# Which share of O replaced by S gives ZrO2 (Pnma) the mean nearest-neighbour distance we want

At what share of O replaced by S does the mean nearest-neighbour distance of ZrO2 (Pnma) come to 2.64 Å, to within 0.03 Å? I looked for it with r2SCAN+D3(BJ)-ATM, run in the unnamed plane-wave code. At the moment the only settings I can compute are 0, 25, 62.5, 75 and 100 %.

I started at 0 %. That gives 2.15 Å. Since the first run already used a setting at the end of the range, there was nowhere to go but back. Its value had been too low. I moved to 62.5 %. That run gives 2.28 Å. Still short of the target, though in the right direction. At 100 % the result is 2.65 Å. This is close enough to 2.64 Å. The search ends after three runs. An interpolation between the runs places exactly 2.64 Å near 99.0 %.